Selection from crystals of space group P3m1 by volume per atom

Which of 13 crystals of space group P3m1 has a volume per atom of 24.71 Å³ within 0.70 Å³? To answer this, the volume per atom was calculated candidate by candidate using PBEsol in VASP.

For all candidates, the mean atomic mass is already known and is given in the following table.

```
candidate,mean atomic mass (u)
La3AlO6,54.0
NaLi5Sb2,37.7
Al5GaAs3N3,39.3
Si5Sn6C,72.1
TiSn2C3,53.6
Mg2Zn3PbTe6,101.5
NaAsTeSe,76.1
Al2InAsP4,46.0
In3SbPN,85.2
TiNb2Co8Mo,66.8
Hg2SbI,162.5
KLiS2,27.5
La2LuScO6,59.4
```

For crystals of space group P3m1, earlier results indicate that the volume per atom tends to be larger when the mean atomic mass is higher. This was used to select the next candidate.

Starting with Hg2SbI, the volume per atom comes out as 32.08 Å³. The value lies above the target. Mg2Zn3PbTe6, whose mean atomic mass is lower at 101.5 u, was calculated next and gives 32.16 Å³. Contrary to the expected trend, the result for Mg2Zn3PbTe6 is further from the target. The mean atomic mass is therefore not all that counts. Further candidates were calculated. Since the value exceeds the target, TiNb2Co8Mo was taken next because of its lower mean atomic mass of 66.8 u. The result is 11.92 Å³. A straight line through the last two results puts the target at a mean atomic mass of about 88.7 u. Of the remaining candidates, In3SbPN (85.2 u) comes nearest and gives 24.45 Å³. With this result within the tolerance, the search is complete. It required four runs.